Finding the biaxial strain in the (001) plane that gives Si5Ge4C (Imm2) a chosen volume per atom

The question is: what biaxial strain in the (001) plane brings the volume per atom of Si5Ge4C (Imm2) to 18.60 Å³, to within 0.02 Å³? The calculations use r2SCAN+rVV10 in the unnamed code. Only the following settings can be used in a run: 0, +0.5, +1 and +1.5 %.

We start at 0 %. The result is 18.52 Å³. The next run uses +0.5 % and gives 18.64 Å³. This choice follows from two facts: the value so far is too low, and stretching a crystal usually gives it more volume. The search ends without a match. The target of 18.60 Å³ lies between the results for the neighbouring settings 0 % and +0.5 %, but neither result is within the tolerance. The closer of the two is +0.5 %, with 18.64 Å³. A straight line between the two results reaches the target at about +0.33 %.